At which share of Pb replaced by Ba does the refractive index of Zr2TiPb3O9 (P3m1) come to 2.54, within 0.01? Calculations with PBE, carried out in VASP 6.6.1, are used to answer this. Only the settings 0, 33.3, 66.7 and 100 % are available for the runs.

At 100 %, the first calculation yields 2.31. The first run, at the extreme setting, gave a value that was too low, which leaves only one direction open. The run at 33.3 % comes next and yields 2.50. The direction was correct but the step was insufficient. At 0 %, further along, the result is 2.53. The target is thus met within the tolerance, and the search concludes after three runs.